## Selecting from crystals of space group R3m by c-axis lattice thermal conductivity at 300 K

Sought among 8 crystals of space group R3m: a c-axis lattice thermal conductivity at 300 K of 8 W/(m K), within 1 W/(m K). Candidates are calculated one at a time with r2SCAN in the unnamed code. Mean atomic mass, already known, for each candidate:

```
candidate   mean atomic mass (u)
Ga3B2As5                   60.54
Ga3B2Sb5                   83.96
Cd3Hg2Te5                 137.64
Ga2In5Sb7                 111.85
AlGaIn2Sb4                101.67
Ga3AlAs4                   66.98
GeTe                      100.11
Ga3B2P5                    38.57
```

Among crystals of space group R3m, those with a higher mean atomic mass have mostly had a lower c-axis lattice thermal conductivity at 300 K in earlier results, which guides the search.

1. Starting with Ga3AlAs4: c-axis lattice thermal conductivity at 300 K 28 W/(m K).
2. The result is too high, which points to a higher mean atomic mass. The next candidate is therefore Cd3Hg2Te5, with a mean atomic mass of 137.64 u, and it gives 1 W/(m K).
3. Linear estimate: mean atomic mass of about 119.32 u. Closest remaining candidate Ga2In5Sb7 (111.85 u) gives 8 W/(m K).

This crystal is the one looked for, and the search ends here.